Steering the band gap of AlN (wurtzite) with the biaxial strain in the (10-10) plane

At what biaxial strain in the (10-10) plane does the band gap of AlN (wurtzite) reach 5.62 eV, within 0.02 eV? Calculations with G0W0@LDA in ABINIT 10.8.3 answer the question. These calculations start from structures relaxed with PBEsol. Runs were possible at a fixed set of values, namely 0, +1, +2 and +3 %.

We start at 0 %. The result is 5.85 eV.

The first result, from an end of the range, was too high. All remaining settings lie on one side of it. The next choice is +1 %. That run returns 5.75 eV.

By a linear estimate, the target lies near +2.3 %. The next run uses the closest setting, +2 %. It returns 5.62 eV.

The value falls within the tolerance. With three runs, the search is complete.